We look for the strain along [001] under uniaxial stress at which the volume per atom of Nb2O5 (C2/m) reaches 14.039 Å³ within 0.020 Å³, and answer this with PBEsol calculations in VASP. Calculations are possible at -1.2, 0, +1.2 and +2.4 % and at no intermediate or further settings.

Our first run uses 0 % and returns 13.864 Å³. So far the result is too low, and stretching a crystal usually gives it more volume. The search therefore continues with +2.4 % and obtains 14.081 Å³. Between 0 % and +2.4 % the result passes the target, so we run at +1.2 % next. This gives 13.972 Å³. Neither +1.2 % nor +2.4 % gives a result within the tolerance, although the target of 14.039 Å³ lies between them and no setting exists in between. The nearest result belongs to +2.4 %, with 14.081 Å³, and a straight line through both results meets the target at approximately +1.9 %.